For Hf2Ti3N5 (C2/m), the biaxial strain in the (001) plane was sought at which the density equalled 9.477 g/cm³ to within 0.020 g/cm³. The density was calculated with WC using SIESTA. Runs were possible only at the following settings: -2.4, -1.6, -0.8 and 0 %.

The search began at 0 %, where the result was 9.171 g/cm³. The current value was too low, and because stretching a crystal usually lowers its density, the search turned to the side this implied. At -0.8 % the result was 9.276 g/cm³. A linear estimate from the last two runs placed the target near -2.33 %. The run was made at the closest available setting, -2.4 %, and gave 9.483 g/cm³. As this was within the tolerance, the search stopped at that point.